At which pressure does the density of CuAuIBr (Pmm2) come to 7.73 g/cm³, within 0.04 g/cm³? Calculations with PBEsol, performed in VASP 6.6.1, are used to answer this. Only the following settings can be evaluated: 0, 1.5, 3, 4.5 and 6 GPa.

An initial run is made at 0 GPa and gives 7.16 g/cm³. At this stage the result is too low. It is known that pressure raises the density. The search therefore moves to 1.5 GPa, where the value is 7.37 g/cm³. A linear estimate from the last two runs places the target near 4.1 GPa. The run is therefore made at 4.5 GPa, the closest available setting, and gives 7.74 g/cm³. This satisfies the tolerance, and the search is concluded.